Question: at which biaxial strain in the (100) plane does the volume per atom of WMoN2 (Pmm2) reach 9.92 Å³, within 0.02 Å³? Answered with optB86b-vdW calculations in VASP 6.6.1. Only the settings -3, -2, -1 and 0 % are open for runs.

At -3 % the calculation gives 9.79 Å³. The last result is too low, and stretching a crystal usually gives it more volume. The next run therefore uses -2 % and gives 9.91 Å³. This is within the tolerance, so the search ends.